At which biaxial strain in the (0001) plane the volume per atom of TiMoN2 (P6_3/mmc) reaches 9.731 Å³, within 0.030 Å³, is determined below by a series of MACE-MPA-0 calculations in MACE 0.3.16. The available runs are restricted to the settings -2, -1, 0, +1 and +2 %.

Starting at 0 %, the calculation returns 9.871 Å³.

The last value was too high. Because stretching a crystal usually gives it more volume, the search continued at -1 %, where the value is 9.736 Å³. The run at -1 % gives 9.736 Å³ and thus meets the target of 9.731 Å³, after two runs.